Locating the biaxial strain in the (0001) plane at which GeSn (R3m) reaches a target density

Search over biaxial strain in the (0001) plane for GeSn (R3m). Goal: density 5.294 g/cm³ ± 0.010 g/cm³. Each run uses PBEsol in the unnamed code. Runs are available only at 0, +1, +2 and +3 %.

At 0 % the result is 5.514 g/cm³. The result so far is too high, and stretching a crystal usually lowers its density. This points to +1 %, which gives 5.439 g/cm³.

A straight line through the last two runs reaches the target at about +2.9 %. The nearest available setting, +3 %, gives 5.290 g/cm³. This meets the target of 5.294 g/cm³ within tolerance, so no further runs are needed.